### A search of crystals that contain gold for a prescribed effective electron mass

Calculations with PBEsol in GPAW 26.7.0 are used to find, among 12 crystals that contain gold, one with an effective electron mass of 0.43 mₑ within 0.07 mₑ. Each calculation treats a single candidate.

Earlier calculations provide the minimum direct gap for all candidates. These values are collected below.

```
candidate    structure  minimum direct gap (eV)
AuW2SbO8            P2                      1.5
TaAu3Te2Se2       Cmm2                      1.1
Cs4Au6S5          P31m                      2.3
SrAu2O4         I4_1/a                      1.6
CsAu3O2          P-3m1                      1.8
Au3PS4          Pmn2_1                      1.2
AuReO4          I4_1/a                      0.9
AuSbO2            P3m1                      1.5
AuBiS2           P-6m2                      1.5
In2AuCl3         P-3m1                      1.1
AlCd2AuTe4       I-42m                      0.4
K4Au6S5           P31m                      2.1
```

Among crystals that contain gold, a larger minimum direct gap has mostly gone with a larger effective electron mass in earlier results, and the choice is made accordingly.

The first candidate is K4Au6S5, whose effective electron mass comes out as 0.58 mₑ. Since the value is too high, the search moves to a smaller minimum direct gap and takes CsAu3O2 (1.8 eV), which yields 0.77 mₑ. Against the expected tendency, CsAu3O2 lies further from the target than the previous candidate. The minimum direct gap is thus not the only factor, and the search goes on. Being above the target, the result points to a crystal with a smaller minimum direct gap. For AuW2SbO8, with 1.5 eV, the calculation gives 1.96 mₑ. The result for AuW2SbO8 moved away from the target, contrary to the rule of thumb, so the minimum direct gap alone does not determine the outcome. The search continues. Since the value is too high, the search moves to a smaller minimum direct gap and takes AlCd2AuTe4 (0.4 eV), which yields 0.05 mₑ. Too low a result calls for a larger minimum direct gap. The candidate TaAu3Te2Se2, at 1.1 eV, gives 0.23 mₑ. Since the value is too low, the search moves to a larger minimum direct gap and takes Au3PS4 (1.2 eV), which yields 0.44 mₑ. The crystal thus meets the target of 0.43 mₑ, and no further candidate is examined.